The aim here is to find the pressure at which SiC (zinc blende) attains a mean nearest-neighbour distance of 1.8590 Å, to within 0.0020 Å. The mean nearest-neighbour distance is computed with Tersoff in LAMMPS. It should be kept in mind that the calculations were restricted to 0, 5, 10 and 15 GPa.

The search opens with a run at 0 GPa, which gives 1.8711 Å.

The current value is too high, and the physics offers a clear guide here: pressure usually brings the atoms closer together. Following this, the search turns to 5 GPa, where the value is 1.8578 Å.

The value falls within the tolerance, and the search stops here, having used two runs.

Between the calculated points, exactly 1.8590 Å corresponds to roughly 4.55 GPa.